### AlP (zinc blende): finding the pressure that gives a chosen lattice parameter a

This section determines the pressure at which AlP (zinc blende) attains a lattice parameter a of 5.409 Å, with a tolerance of 0.004 Å. All runs use PET-OMAD-S in UPET. Calculations can be run only at the settings 0, 1.5, 3 and 4.5 GPa.

The first run, at 0 GPa, gives 5.471 Å. At this stage the value is too high. Because pressure usually shortens the lattice parameters, the search moves to 3 GPa. The result is 5.410 Å. With this result the target is met within the tolerance. In total the search took two runs.